### Finding the biaxial strain in its plane that gives GaSe (single layer) a target minimum direct gap

For GaSe (single layer), find the biaxial strain in its plane that gives a minimum direct gap of 1.92 eV, to within 0.04 eV. You compute each setting with PBEsol in GPAW. You can run the calculation only at -1.2, 0, +1.2 and +2.4 %.

The first run, at 0 %, gives 2.21 eV. Too high, and with only one point you cannot tell the direction. The next run, at +1.2 %, gives 1.93 eV. The value is within the tolerance, and the search ends after two runs.